# Search over share of Ga replaced by Si for a target lattice parameter a in GaP (zinc blende)

For GaP (zinc blende), runs with SevenNet-l3i5+D3(BJ) in SevenNet search for the share of Ga replaced by Si that brings the lattice parameter a to 5.434 Å, within 0.002 Å. Runs are possible only at 0, 6.25, 12.5 and 25 %.

With 12.5 % as the starting point, the value is 5.427 Å. That is too low, and one run does not show which way to go, so a second run follows at 0 %. It gives 5.441 Å. Following a straight line through the last two runs leads to about 6.2 %. At 6.25 %, nearest to that, the result is 5.433 Å. The target of 5.434 Å is met within the tolerance, and the search is complete after three runs.